We search 10 crystals that contain tungsten for a maximum zone-centre phonon frequency without LO shift of 419.9 cm⁻¹, within 8.0 cm⁻¹. One candidate is calculated at a time, with optB88-vdW in CP2K. Earlier calculations give the mean nearest-neighbour distance of every candidate. The values are listed below.

| candidate | structure | mean nearest-neighbour distance (Å) |
|---|---|---|
| WTe2 | R3m | 2.762 |
| NbWSe2S2 | P3m1 | 2.502 |
| NbW | Cmmm | 2.796 |
| WO3 | P6/mmm | 1.904 |
| WSnS4 | P-6m2 | 2.531 |
| WSi2 | I4/mmm | 2.609 |
| WTe2 | P6_3/mmc | 2.768 |
| W2TeSe3 | P3m1 | 2.601 |
| WS2 | P6_3/mmc | 2.423 |
| WMoSe4 | P-6m2 | 2.563 |

In earlier results for crystals that contain tungsten, the mean nearest-neighbour distance and the maximum zone-centre phonon frequency without LO shift mostly move in opposite directions. A larger mean nearest-neighbour distance points to a lower maximum zone-centre phonon frequency without LO shift. This guides the search. The search begins with WO3, which gives 951.3 cm⁻¹. Above the target, so we move to a larger mean nearest-neighbour distance. WSnS4 has 2.531 Å and gives 399.4 cm⁻¹. A straight line through the last two results puts the target at a mean nearest-neighbour distance of about 2.508 Å. Among those left, NbWSe2S2 comes nearest (2.502 Å). It gives 389.7 cm⁻¹. Against the rule of thumb, NbWSe2S2 moved away from the target. Other factors than mean nearest-neighbour distance matter too. We go on. The next candidate, WS2, has a smaller mean nearest-neighbour distance of 2.423 Å, chosen because the last result was too low. Its result is 426.3 cm⁻¹. WS2 gives 426.3 cm⁻¹ and meets the target. It took four runs in all.